At which share of Bi replaced by Sc does the lattice parameter c of Bi2SeO2 (I4/mmm) equal 11.50 Å, within 0.05 Å? PBEsol calculations in the unnamed code are used to answer this. Runs are available at 0, 25, 50, 75 and 100 % and at no intermediate or further settings.

A first run at 0 % results in 12.15 Å. With the first run at the edge of the range giving too high a value, the search could only move in one direction. 50 % was therefore used next and gave 11.79 Å. Drawing a straight line through the last two points puts the target near 90 %. The run at 100 %, the nearest available setting, gives 11.22 Å. A linear estimate based on the last two runs gives 75 %. This is rounded to the nearest available setting, 75 %, which gives 11.53 Å. This meets the target within the tolerance. The search stops here, with four runs made in total.

The following table gives every run described above, in the order performed.

| share replaced (%) | c (Å) |
|---|---|
| 0 | 12.15 |
| 50 | 11.79 |
| 100 | 11.22 |
| 75 | 11.53 |